The study seeks the share of Sn replaced by Pb at which FeSn2 (I4/mcm) has a volume per atom of 20.218 Å³, within 0.200 Å³. We run r2SCAN in VASP to find it. Runs are available at 0, 25, 50, 75 and 100 % and at no other setting.

We start at 0 % and obtain 19.395 Å³. With the first run at an end setting already too low, the search continues in the one direction left open. It tries 50 % and obtains 21.471 Å³. Drawing a straight line through the last two results places the target near 20 %. We take 25 %, the nearest setting we can use, and obtain 20.325 Å³. That meets the target of 20.218 Å³: 25 % gives 20.325 Å³, and the search ends after three runs.